Screening crystals that contain chromium for a target mean nearest-neighbour distance

To find which of 8 crystals that contain chromium reaches a mean nearest-neighbour distance of 2.002 Å (within 0.020 Å), candidates were run one by one with PBEsol in VASP. Each candidate's mean atomic mass is available beforehand, as listed here.

```
candidate  structure  mean atomic mass (u)
CrCo2         I4/mmm                    57
Zr4CrN5         I4/m                    49
Ba2VCrO6      P4/mmm                    47
CrFeTe2         Pmmn                    91
MnCrBiP         P3m1                    87
KCrAs2O7          C2                    32
TiVCr2C2        P4mm                    38
SrCr7O12        Im-3                    32
```

For crystals that contain chromium, earlier results link a higher mean atomic mass to a larger mean nearest-neighbour distance in most cases. The choice of candidates follows that trend.

A first calculation for CrFeTe2 returns 2.663 Å.

Too high. Moving to a lower mean atomic mass, the next candidate is TiVCr2C2 (38 u), which gives 1.952 Å.

The next choice follows a straight line through the last two results, which reaches the target at a mean atomic mass near 42 u. Nearest remaining is Ba2VCrO6 (47 u), with 2.097 Å.

Search status: closed without a match. Based on the results so far and the rule guiding the search, the wanted crystal should have a mean atomic mass between 38 u and 47 u. None of the untried candidates falls in that range. The closest result was that of TiVCr2C2, at 1.952 Å.